Calculations with CP2K 2026.2 at the LDA level are used to find the strain along [110] under uniaxial stress at which AlP (zinc blende) has a band gap of 1.01 eV ± 0.02 eV. The data set contains runs at -4.5, -3, -1.5 and 0 % and at no other settings.

Starting value: 1.46 eV at 0 %. The search started at an end of the setting range. That run gave a value above the target, so the remaining candidates all lie on one side of it. -3 % is next and gives 1.17 eV. From the last two points, a straight line predicts the target at about -4.7 %. Running at -4.5 %, the nearest available value, gives 1.01 eV. This is within the tolerance, and the search ends.